For Si3SnO8 (Immm), the strain along [100] under uniaxial stress that gives a mean nearest-neighbour distance of 1.7991 Å, within 0.0009 Å, is sought with r2SCAN calculations in VASP. Only the settings -2.25, -1.5, -0.75 and 0 % are available for runs.

A first calculation at -2.25 % yields 1.7813 Å.
It is known that stretching a crystal usually moves its atoms apart. With the current value too low, the next setting is -0.75 %, giving 1.7932 Å.
A straight line through the last two runs reaches the target at about -0.01 %. The nearest available setting, 0 %, gives 1.7994 Å.
That meets the target of 1.7991 Å within tolerance. The search stops here, after three runs.